For Si2GeC3 (P6_3mc), we searched for the biaxial strain in the (11-20) plane yielding a minimum direct gap of 4.381 eV within 0.007 eV, with each run calculated at the GLLB-SC level in GPAW. Structural relaxation preceded these calculations and was done with PBE. Runs can be carried out only at -2.4, -1.6, -0.8 and 0 %, with no intermediate settings.

The search starts at 0 % with a result of 4.470 eV.

With the first run placed at one end of the range of settings and its result too high, all remaining candidates lie on a single side. Among them, -0.8 % comes next, and it gives 4.430 eV.

The linear estimate based on the last two runs is about -1.78 %, and the closest setting that can be used, -1.6 %, gives 4.383 eV.

This agrees with the target of 4.381 eV within the tolerance, and the search therefore ends here.